Question: at which biaxial strain in its plane does the minimum optical phonon frequency of Al2BN3 (single layer) reach 215.05 cm⁻¹, within 4.00 cm⁻¹? The answer is obtained from PBE+D3 calculations in CP2K. Calculations are available only at -2, -1, 0, +1 and +2 %.

The first run, at 0 %, gives 196.22 cm⁻¹. The value falls short of the target. One run does not show which way to go, so the next is at +1 %, giving 208.08 cm⁻¹. The straight line through the previous two results meets the target at roughly +1.6 %, so the next run is at +2 %, the closest setting available. It gives 217.75 cm⁻¹. This meets the target within the tolerance. No further runs were made.